Which of these 10 crystals of space group Im-3m reaches a density of 3.245 g/cm³ (within 0.200 g/cm³)? We check one candidate after another with PBE calculations in the unnamed code.

Known mean atomic mass of the candidates:

| candidate | mean atomic mass (u) |
|---|---|
| AlCo3 | 50.95 |
| GaH6 | 10.82 |
| Na3BiH6 | 28.40 |
| SiS2 | 30.74 |
| Al4FeCo3 | 42.57 |
| TiH3 | 12.72 |
| Cs3N | 103.18 |
| HgSi4 | 62.59 |
| KIr3 | 153.94 |
| InSb4 | 120.37 |

The choice is guided by a trend seen in earlier results for crystals of space group Im-3m: the ones with a higher mean atomic mass mostly have a higher density.

The first candidate, HgSi4, gives 4.683 g/cm³. That is too high, so we pick a crystal with a lower mean atomic mass next: Al4FeCo3, whose mean atomic mass is 42.57 u. It gives 6.078 g/cm³. The result for Al4FeCo3 went the wrong way, so the mean atomic mass alone does not decide it. We continue with the search. To bring the value down, we choose a crystal with a lower mean atomic mass, namely TiH3 (12.72 u). The result is 3.282 g/cm³. The result falls inside the tolerance, so this crystal is the one we were after.